# HfTi2VSi4 (Pmm2): matching a target lattice parameter c through the pressure

We searched for the pressure at which HfTi2VSi4 (Pmm2) had a lattice parameter c of 4.4458 Å, allowing a deviation of 0.0100 Å. All runs used PBEsol in Quantum ESPRESSO 7.5. We could only run calculations at 0, 2, 4 and 8 GPa, so we limited the search to these settings.

Our first run was at 8 GPa. It gave 4.3158 Å. At this point the value was too low. We knew that pressure usually shortens the lattice parameters, so we chose 2 GPa as the next setting, on the side that this pointed to. It gave 4.4804 Å. We drew a straight line through the last two results. It crossed the target at about 3.3 GPa, so we ran the nearest available setting, 4 GPa, and got 4.4432 Å. That result fell within the tolerance of the target, and we ended the search after three runs.

For reference, every run from the steps above is collected here in the order it was carried out.

| pressure (GPa) | c (Å) |
|---|---|
| 8 | 4.3158 |
| 2 | 4.4804 |
| 4 | 4.4432 |